### The biaxial strain in the (001) plane at which SnSiO4 (Cmmm) reaches a target density

The aim is to find the biaxial strain in the (001) plane that gives SnSiO4 (Cmmm) a density of 6.01 g/cm³, to within 0.01 g/cm³. We run calculations with PBEsol in VASP 6.6.1 to find it. Only the following settings are possible for the runs: -3, -2, -1 and 0 %.

We begin with a run at -1 %. It gives 5.94 g/cm³.

The value so far is too low. We know that stretching a crystal usually lowers its density. So the next run used -2 %. It gave 6.02 g/cm³.

This result is within the tolerance. The search took two runs in total.